# Selection from crystals that contain selenium by band gap

To identify which of 13 crystals that contain selenium has a band gap of 1.64 eV, within 0.10 eV, candidates are calculated singly with GLLB-SC in GPAW 26.7.0. The calculations used structures previously relaxed with LDA. The mean atomic mass of each candidate is already known and is listed below.

| candidate | structure | mean atomic mass (u) |
|---|---|---|
| ZnCdSeS | P3m1 | 72 |
| ZnCd3Se4 | Cm | 90 |
| Ge3TeSeS | P3m1 | 76 |
| LiBSe2 | P3m1 | 44 |
| Pb2TeSe | R-3m | 155 |
| Zn3CdSe3S | R3m | 72 |
| MgZn3Cd2Se6 | P31m | 77 |
| Cd2TeSe | P3m1 | 108 |
| Cd6TeSe5 | R3 | 100 |
| Zn8SeS7 | P3m1 | 52 |
| BeSe | zinc blende | 44 |
| PbSe | rock salt | 143 |
| Mg3SeS2 | P-3m1 | 36 |

As a guide, earlier data on crystals that contain selenium show that the band gap is mostly smaller for those whose mean atomic mass is higher.

The calculation for Zn8SeS7, chosen first, gives a band gap of 3.11 eV. The result is too high. The next candidate, Cd6TeSe5, has a higher mean atomic mass (100 u) and gives 1.50 eV. Linear estimation from the last two results places the target near a mean atomic mass of 96 u. The closest remaining candidate is ZnCd3Se4, at 90 u, which gives 1.61 eV. This crystal therefore meets the criterion, and the search stops after three runs.